At which biaxial strain in the (001) plane does the density of Co2Pt4Ge3 (Amm2) reach 14.019 g/cm³, within 0.008 g/cm³? Calculations with PBE in VASP are used to find out. Runs can be done only at -1, -0.5, 0, +0.5 and +1 %, and at no other settings.

The search opens with a run at 0 %. The result is 14.104 g/cm³. So far the result is too high, and stretching a crystal usually lowers its density. That points to +0.5 %, and the run there gives 14.064 g/cm³. A linear estimate from the last two runs points to about +1.06 %. The closest setting we can use is +1 %, and it gives 14.023 g/cm³. Close enough to 14.019 g/cm³, so no further runs are needed.